**Finding the share of Sn replaced by Si that gives SnO2 (rutile) a target volume per atom**

This search asks at which share of Sn replaced by Si the volume per atom of SnO2 (rutile) reaches 8.8 Å³, within 0.2 Å³. PET-OMAD-S calculations in UPET answer it. For this question, the data set offers runs at 0, 25, 50, 75 and 100 % and nowhere else.

At 100 %, the first calculation yields 7.9 Å³. A value that is too low at the outermost setting leaves only one direction open. The search therefore tries 75 % next and obtains 8.9 Å³. This value falls within the tolerance of the target, so the search ends here after two runs.